### Selecting from crystals of two elements by their minimum direct gap

Which of 9 crystals of two elements has a minimum direct gap of 5.6 eV, within 0.2 eV? We calculate the minimum direct gap for one candidate at a time with G0W0@PBE in VASP. All structures used here had first been relaxed with rVV10. The mean atomic mass of each candidate is already known and is listed below.

```
candidate         mean atomic mass (u)
PbBr2 (P6_3mc)                  122.34
AlN (wurtzite)                   20.49
GeTe (rock salt)                100.11
GeTe (R3m)                      100.11
BN (wurtzite)                    12.41
GaN (P6_3/mmc)                   41.87
MoSe2 (P6_3/mmc)                 84.63
BN (P6_3/mmc)                    12.41
GeSe (Pnma)                      75.80
```

Earlier results for crystals of two elements show that those with a higher mean atomic mass mostly have a smaller minimum direct gap, and we use this to guide the choice.

Starting with GeTe (rock salt), we get 0.5 eV. To bring the result up, we choose AlN, whose mean atomic mass is lower at 20.49 u. The calculation gives 5.5 eV. This crystal meets the target of 5.6 eV within the tolerance, which ends the search after two runs.